Using SevenNet at the SevenNet-0+D3(BJ) level, we search for the pressure at which ZnS (P6_3mc) attains a mean nearest-neighbour distance of 2.278 Å, to within 0.003 Å. The settings considered here are limited to 0, 2, 4, 6 and 8 GPa.

The first calculation, at 8 GPa, gives 2.264 Å. The present value is too low. Because pressure usually brings the atoms closer together, the appropriate next setting is 6 GPa, and this yields 2.278 Å. The target is reproduced within the tolerance, and the search terminates at this point.